Selecting one of the crystals that contain hafnium by its density

Among 11 crystals that contain hafnium, we seek one whose density is 9.24 g/cm³, to within 0.10 g/cm³. Each candidate is calculated in turn with PBEsol, using GPAW. The mean atomic mass of each candidate is already known and is listed below.

```
candidate,mean atomic mass (u)
Sr2HfMnO6 (I4/m),50
BaZrHfPbO6 (Pmmm),71
ZrHfTi2Si2Ge2 (Pm),71
HfV2N3 (I4/mmm),54
HfCd2 (P6_3/mmc),134
HfRuSi (half-Heusler),103
HfGeO4 (I4_1/amd),53
Mg2ZrHfTi2O10 (Cm),36
Hf4SnO10 (C2/m),66
HfSn3O8 (Immm),55
Hf3Ti3Al2Ni (Amm2),88
```

The choice is guided by a tendency seen in earlier results for crystals that contain hafnium: a higher mean atomic mass mostly goes with a higher density. The first candidate is Sr2HfMnO6. Its density comes out as 6.88 g/cm³. The value lies below the target, which points to a crystal with a higher mean atomic mass. For Hf3Ti3Al2Ni, with 88 u, the result is 8.34 g/cm³. Joining the last two results by a straight line, we expect the target at a mean atomic mass of roughly 111 u. Among the candidates left, HfRuSi (103 u) is nearest, and its result is 9.54 g/cm³. With these results in hand, the search ends without a match. Taken together with the rule that guided the search, the evidence places the wanted crystal's mean atomic mass between 88 u and 103 u, yet none of the untried candidates falls in that interval. The closest value found was that of HfRuSi, at 9.54 g/cm³.